Calculations with PET-OMat-S in UPET 0.3.1 seek the strain along [100] under uniaxial stress at which the volume per atom of Sc2Al2InN5 (Immm) equals 10.759 Å³, within 0.020 Å³. The possible settings are -3, -1.5, 0, +1.5 and +3 %. Values between them were not calculated.

The first run, at +1.5 %, gives 10.846 Å³. The last result was too high. In general, stretching a crystal usually gives it more volume. This led to 0 % as the next setting, with a result of 10.752 Å³.

The value is within the tolerance of the target, so the search stopped. Between the runs, an interpolation puts exactly 10.759 Å³ at about +0.11 %.